We ask at which strain along the line at right angles to a shortest lattice vector under uniaxial stress the band gap of InS (single layer) reaches 2.819 eV, within 0.010 eV, and answer with HSE06+D3(BJ)-ATM calculations in the unnamed plane-wave code. The structures come from a prior relaxation with PBEsol. Runs are available at 0, +0.8, +1.6 and +3.2 % and at no other setting.

A first calculation at 0 % gives 2.851 eV. With the first run at an end setting already too high, the search continues in the one direction left open. It tries +1.6 % and obtains 2.728 eV. With the target between the values at 0 % and +1.6 %, we try +0.8 %, between the two, and get 2.792 eV. Settings 0 % and +0.8 % are neighbours, and their results enclose the target of 2.819 eV. Neither result lies within the tolerance, so the search stops without a match. The nearest result belongs to +0.8 % (2.792 eV), and a straight line between the two reaches 2.819 eV at roughly +0.43 %.